The question is at which pressure the minimum direct gap of MoTe4Br (P-1) reaches 0.60 eV, within 0.01 eV. I answered it with PBE+D3(BJ) calculations in VASP 6.6.1. You can't pick an arbitrary value here. Runs are possible only at 0, 1, 2 and 4 GPa.

The run at 0 GPa is the starting point, and it yields 0.72 eV.

Too high on the first try, and that try was already at one end of the range. So the remaining candidates all lie on one side, and the next run uses 2 GPa, giving 0.60 eV. The result is within the tolerance around the target, which ends the search after two runs.